A target volume per atom among crystals of space group R-3m

Among 11 crystals of space group R-3m, find one with a volume per atom of 32.953 Å³ to within 0.400 Å³. Each candidate needs its own SevenNet-0 calculation in SevenNet 0.13.0. The known values of mean atomic mass for the candidates are as follows.

\begin{tabular}{lr}
\hline
candidate & mean atomic mass (u) \\
\hline
In2Co3S2 & 67.22 \\
Zr3Mo2 & 93.11 \\
Hf3Ti2N5 & 70.12 \\
NiRu & 79.88 \\
Zr2NO & 53.11 \\
Pb2TeSe & 155.24 \\
NaPd4Sb2 & 98.88 \\
Ca2Ir3O8 & 60.37 \\
NaScF4 & 23.99 \\
CoNiSi4 & 38.33 \\
NaAlO2 & 20.49 \\
\hline
\end{tabular}

We use a rule from earlier results for crystals of space group R-3m. A higher mean atomic mass usually comes with a larger volume per atom. This guides the choice.

1. We begin with CoNiSi4. It gives 13.107 Å³.
2. The value falls short. We choose Pb2TeSe next, since its mean atomic mass, 155.24 u, is higher. It gives 32.758 Å³.

That is the crystal we wanted. It took two runs.